**Crystals that contain aluminium: picking a crystal by its volume per atom**

The search covers 10 crystals that contain aluminium. The goal is a volume per atom of 9.776 Å³ within 0.500 Å³, calculated for each candidate in turn with MACE-MPA-0 in MACE.

The table below lists the mean atomic mass of every candidate, which is already known.

| candidate | structure | mean atomic mass (u) |
|---|---|---|
| Ce2AlBiO6 | P4/mmm | 61.22 |
| AlIn3N4 | C2/m | 53.43 |
| CaTiAl2O6 | P4/mmm | 23.79 |
| AlCuPt2 | P4/mmm | 120.17 |
| Al6WO12 | R-3 | 28.30 |
| AlGa4In3P8 | Pm | 56.13 |
| AlCd2AgTe4 | Pm | 108.76 |
| Al6Cu2Ru | I4/mmm | 43.34 |
| AlFe2Cu | Pmmm | 50.55 |
| AlGa4P5 | R3m | 46.07 |

Earlier results for crystals that contain aluminium show that a higher mean atomic mass mostly goes with a larger volume per atom. We use this to choose the next candidate.

1. For Al6Cu2Ru, the first candidate, you obtain 16.510 Å³.
2. To bring the value down, you take CaTiAl2O6, with a lower mean atomic mass (23.79 u), and obtain 9.793 Å³.

That matches the target of 9.776 Å³, and the search ends after two runs.